We search 13 crystals that contain aluminium for a density of 4.4 g/cm³, within 0.1 g/cm³. Each candidate is calculated in turn with PBE+D3(BJ) in GPAW. For each candidate, the mean atomic mass is known in advance. The values are:

\begin{tabular}{lr}
\hline
candidate & mean atomic mass (u) \\
\hline
Al5Ga2InTe3Se5 (Pm) & 72.9 \\
AlCuH4 (Cmmm) & 15.8 \\
LuAlO3 (P6\_3/mmc) & 50.0 \\
Al3Cu (P4/mmm) & 36.1 \\
Al4SeS3 (P-6m2) & 35.4 \\
LiAlBr4 (P-4m2) & 58.9 \\
AlB5As6 (P-62m) & 44.2 \\
AlGa9In2Se12 (P31m) & 76.3 \\
AlAuSeS (P3m1) & 83.7 \\
Al2SeS (P6\_3mc) & 41.2 \\
AlHO2 (Pmn2\_1) & 15.0 \\
AlB2PN2 (P-6m2) & 17.9 \\
AlGa2SbP2 (P3m1) & 58.4 \\
\hline
\end{tabular}

Earlier results for crystals that contain aluminium show that those with a higher mean atomic mass mostly have a higher density. This guides the choice.

The search begins with AlGa9In2Se12. The calculated density is 5.0 g/cm³. The result exceeds the target. We move to Al5Ga2InTe3Se5, with a lower mean atomic mass of 72.9 u, and get 4.4 g/cm³. This crystal is the one that was looked for.